Search among 14 crystals that contain nickel for a transverse speed of sound of 1.85 km/s, tolerance 0.07 km/s. Each candidate run separately with PET-OMat-S in UPET. Each candidate already has a calculated volume per atom. The values are below.

| candidate | structure | volume per atom (Å³) |
|---|---|---|
| Fe3Co2Ni6Pd | Pm | 11.4 |
| Al8Co3Ni | Pm-3m | 15.1 |
| NiCu5Sn2 | Pmm2 | 14.1 |
| ZrNiRuSi2 | I-4m2 | 14.7 |
| Fe2CoNi2Pd3 | Amm2 | 12.9 |
| Co4NiRh | P3m1 | 11.6 |
| HfNiPd2Si4 | Pm | 15.1 |
| TaNiIr2Si4 | Pm | 14.2 |
| FeNiB | Ima2 | 8.9 |
| MnNi2Pt | R-3m | 12.9 |
| CoNiB | Aem2 | 8.7 |
| MnCoNi | P3m1 | 10.6 |
| MgNi2Sn | Heusler | 14.6 |
| Co2NiPtGe8 | C2/m | 16.1 |

We pick using a trend seen before in crystals that contain nickel. Those with a larger volume per atom mostly have a lower transverse speed of sound. The trend is not assumed beyond crystals that contain nickel.

Began with CoNiB, which gives 3.60 km/s. The value is too high. With a larger volume per atom of 14.6 Å³, MgNi2Sn is next and gives 2.51 km/s. Over target, so larger volume per atom next. Candidate Co2NiPtGe8, volume per atom 16.1 Å³. Result: 1.81 km/s. The crystal we looked for is found. The search ends.